### Search over share of Te replaced by Se for a target lattice parameter a of MgTe (zinc blende)

At which share of Te replaced by Se does MgTe (zinc blende) reach a lattice parameter a of 6.37 Å, within 0.03 Å? This is determined by calculations with PBE in VASP. Calculations are available only at 0, 25, 50, 75 and 100 %.

The first run, at 100 %, gives 5.99 Å. Result of the first run, at an extreme setting: too low. Settings on one side are therefore excluded, and 50 % is run next. It gives 6.25 Å.

The last two runs, joined by a straight line, give an estimate of 27 %. At 25 %, the nearest setting available, the result is 6.38 Å. That lies within the tolerance, so no further runs are made.